Among 14 crystals that contain aluminium, we look for one whose formation energy comes to -0.7367 eV/atom, allowing 0.1000 eV/atom. The formation energy is obtained with MACE-MPA-0 in MACE, candidate by candidate.

The table that follows lists the volume per atom of each candidate, taken from earlier calculations.

| candidate | structure | volume per atom (Å³) |
|---|---|---|
| La2LuAl3O9 | P-3m1 | 10.7 |
| AlGa4As4P | Imm2 | 23.0 |
| Eu2Al3In | R-3m | 23.4 |
| LiAl2FeNi2 | Pm | 11.9 |
| Al4Ni2CuIr | Pmm2 | 12.7 |
| MgAl4HgO8 | F-43m | 10.6 |
| Al2GaIn3Sb3As3 | Pmm2 | 29.5 |
| AlH3Se3 | P2_12_12_1 | 17.4 |
| Zr3Ta3Al2C4 | P3m1 | 14.4 |
| Al2Au | antifluorite | 18.5 |
| AlN | Pa-3 | 10.1 |
| AlCuO2 | P3m1 | 11.7 |
| ZrNbAlN3 | I4mm | 10.9 |
| Al3CuP2Te2 | P-4m2 | 24.2 |

For crystals that contain aluminium, earlier results link a larger volume per atom to a higher formation energy in most cases. The choice of the next candidate follows this rule. For AlGa4As4P, the first candidate, the calculation gives -0.4010 eV/atom. Being too high, the value points to a smaller volume per atom. Accordingly, Al2Au (18.5 Å³) is calculated next, giving -0.4314 eV/atom. The result lies above the target. The next candidate therefore has a smaller volume per atom, namely AlH3Se3 at 17.4 Å³, and gives -0.2548 eV/atom. Against expectation, the calculation for AlH3Se3 leads away from the target. Since the volume per atom does not account for everything, more candidates have to be tried. With the last value too high, Zr3Ta3Al2C4 is taken next, as its volume per atom (14.4 Å³) is smaller. The calculation yields -0.6711 eV/atom. That matches the target of -0.7367 eV/atom within the tolerance, so this is the crystal that was looked for.